Our task is to find the biaxial strain in the (10-10) plane at which Pd (hcp) has a maximum zone-centre phonon frequency without LO shift of 236.9 cm⁻¹, within 2.0 cm⁻¹. We shall do this by running PBEsol calculations in VASP. Only the following settings are available for the runs: -2, -1, 0, +1 and +2 %.

Starting at 0 %, we obtain 223.7 cm⁻¹. We are below the target, and we cannot tell from one result which way to go. A run at -1 % gives 230.6 cm⁻¹. The last two runs define a straight line, which crosses the target near -1.9 %. The closest setting on offer is -2 %. It gives 236.2 cm⁻¹. This is near enough to 236.9 cm⁻¹, so we stop after three runs.

The runs discussed above are collected in the table below, in the order in which they were carried out.

| strain (%) | max. phonon at Γ, no LO shift (cm⁻¹) |
|---|---|
| 0 | 223.7 |
| -1 | 230.6 |
| -2 | 236.2 |